Problem: determine the share of Si replaced by Ge that gives MoSi2 (P6_222) a mean nearest-neighbour distance of 2.555 Å ± 0.004 Å. Method: PBEsol, as run in GPAW. For this question, the available settings are 0, 33.3, 50, 83.3 and 100 % only.

The search starts at 33.3 %. The result there is 2.567 Å. The result exceeds the target, but from one run alone the direction of change is unknown. A second run at 83.3 % gives 2.609 Å. The result moved in the wrong direction. A run at 0 %, on the other side, gives 2.554 Å. Since this value is within the tolerance, no further run is needed. In total, the search took three runs. Interpolation between the calculated points puts exactly 2.555 Å near 2.6 %.